Matching a target formation energy within a set of crystals that contain scandium

The task is to identify, among 11 crystals that contain scandium, a crystal whose formation energy equals -0.471 eV/atom within 0.100 eV/atom. Calculations are performed with r2SCAN in VASP for one candidate at a time. The starting point is the mean nearest-neighbour distance of the candidates, taken from earlier calculations and given in the following table.

| candidate | structure | mean nearest-neighbour distance (Å) |
|---|---|---|
| LaScTaNbO8 | P2 | 1.973 |
| ScAl2 | P6/mmm | 2.722 |
| YSc5N6 | P2/m | 2.258 |
| ScAlGa4In2As8 | Pm | 2.487 |
| ScAg2BiS4 | P2/m | 2.691 |
| ScNbSiGeO8 | I-4m2 | 1.747 |
| ScBN2 | P3m1 | 1.692 |
| YScIn2N4 | P4mm | 2.271 |
| Sc2Ti2O7 | Fd-3m | 1.987 |
| Sc3B5N8 | Cm | 1.582 |
| YSc2InN4 | P4mm | 2.244 |

For crystals that contain scandium, earlier results indicate that a larger mean nearest-neighbour distance mostly comes with a higher formation energy, so the next candidate is picked accordingly.

We begin with YSc5N6, and the calculation gives -2.149 eV/atom. The result is below the target, so we continue with ScAl2, a candidate with a larger mean nearest-neighbour distance (2.722 Å), and obtain -0.503 eV/atom. That agrees with the target of -0.471 eV/atom closely enough, so this is the crystal in question, and the search stops.